Target: an electron affinity of 3.662 eV, within 0.050 eV. Candidates: 12 films with (11-20) faces. Method: r2SCAN in the unnamed code, one candidate at a time. Structure relaxation was done with LDA prior to the calculations listed here. For each candidate, the band gap is known from earlier calculations. The table shows these values.

```
candidate,crystal structure,film,band gap (eV)
MgSnN2(11-20),R3m,10.1 Å,0.5
In2S3(11-20),R-3,6.5 Å,2.2
Ga5AsP2N2(11-20),R3m,7.2 Å,1.3
In4As3N(11-20),R3m,4.1 Å,1.9
Hg2AsI(11-20),R3m,6.7 Å,1.9
Ga2AsP(11-20),R3m,5.8 Å,0.4
MgSiO3(11-20),R-3,4.7 Å,4.6
Si3Ge3Sn2C2(11-20),R3m,3.7 Å,0.3
Zr2SN2(11-20),P6_3/mmc,3.6 Å,1.3
Al2InBSb4(11-20),R3m,4.2 Å,1.5
SiGe3(11-20),R3m,"11.8 Å, H-capped",1.2
MgSnTeS(11-20),R3m,6.1 Å,1.7
```

Earlier results for films with (11-20) faces show that those with a larger band gap mostly have a smaller electron affinity. This guides the choice.

The search begins with MgSnN2(11-20), which gives 4.605 eV.

This is too high. So a crystal with a larger band gap is next: In4As3N(11-20), with 1.9 eV. It gives 3.631 eV.

This crystal is the match. The search took two runs.